Matching a wanted volume per atom within a set of crystals that contain barium

Among 12 crystals that contain barium, one was sought whose volume per atom came to 14.756 Å³, to within 0.200 Å³. The candidates were calculated one by one with SCAN, using VASP.

The mean atomic mass of each candidate was already known and is listed in the following table.

| candidate | structure | mean atomic mass (u) |
|---|---|---|
| Ba2TiPbO6 | Fm-3m | 62.57 |
| BaMoO3 | cubic perovskite | 56.26 |
| BaCaZr2O6 | P4/mmm | 45.59 |
| Ba2NbSbO6 | P4/mmm | 58.53 |
| Ba2ZrNbO6 | Fm-3m | 55.48 |
| Ba2ZrPbO6 | P4/mmm | 66.91 |
| Ba2CaMoO6 | Fm-3m | 50.67 |
| Ba2CuO3 | Immm | 64.37 |
| BaTiAl2O6 | P4/mmm | 33.52 |
| BaSrHfGeO6 | F-43m | 57.21 |
| Ba2SbI | P3m1 | 130.83 |
| BaZr2PbO6 | Amm2 | 62.30 |

Previous results had indicated that, among crystals that contain barium, a higher mean atomic mass usually meant a larger volume per atom, and candidates were chosen with this in view. A first calculation, for BaMoO3, gave a volume per atom of 13.216 Å³. This was too low, so a crystal with a higher mean atomic mass was taken next: BaSrHfGeO6, whose mean atomic mass was 57.21 u. It gave 12.623 Å³. Contrary to the rule of thumb, BaSrHfGeO6 gave a value further from the target. The mean atomic mass was thus not the only factor, and the search continued. Since the result was too low, the search moved to BaZr2PbO6, a crystal with a higher mean atomic mass of 62.30 u. Its value was 14.727 Å³. The search ended with BaZr2PbO6, whose value of 14.727 Å³ was close enough to 14.756 Å³.